Screening crystals that contain arsenic for a chosen value of the band gap

Using LDA in GPAW, we calculate the band gap of 8 crystals that contain arsenic one at a time until one comes to 0.88 eV, within 0.04 eV. The geometries used here come from an earlier relaxation with r2SCAN.

The table below gives the known mean atomic mass of each candidate.

| candidate | structure | mean atomic mass (u) |
|---|---|---|
| YRhAs | I4_1md | 88.91 |
| GaAlAs2 | P1 | 61.64 |
| Al2SbAs | P3m1 | 62.66 |
| Ga2InSbAs2 | P3m1 | 87.64 |
| AlGa4As3P2 | Cm | 59.26 |
| Ga3InAs4 | P3m1 | 77.96 |
| GaInAsP | Pmn2_1 | 72.61 |
| In2AsP | P4/mmm | 83.88 |

In earlier results for crystals that contain arsenic, candidates with a higher mean atomic mass have mostly had a smaller band gap, which points the search in a useful direction.

The first candidate is AlGa4As3P2, with a band gap of 1.06 eV. The result lies above the target. We therefore move to Al2SbAs, with a higher mean atomic mass of 62.66 u, and obtain 0.31 eV. Fitting a straight line to the last two results gives a mean atomic mass of about 60.08 u for the target. The best match left is GaAlAs2, with 61.64 u, and it gives 0.88 eV. That matches 0.88 eV within the tolerance, so this crystal is the one sought, found after three runs.